We want the share of Se replaced by Te at which Sb2Se3 (single layer) has a mean nearest-neighbour distance of 2.69 Å, to within 0.01 Å. The runs below use PBEsol in GPAW 26.7.0. Keep in mind that the calculations are available at 0, 33.3, 66.7, 83.3 and 100 % and at no other settings.

Starting at 33.3 %, we obtain 2.73 Å.

The value is above the target. With only one point we cannot tell the direction, so we try 83.3 %, which gives 2.85 Å.

The value moved away from the target, so we reverse and try 0 %. The result is 2.69 Å.

This falls inside the tolerance, so no further runs are needed. In total the search took three runs.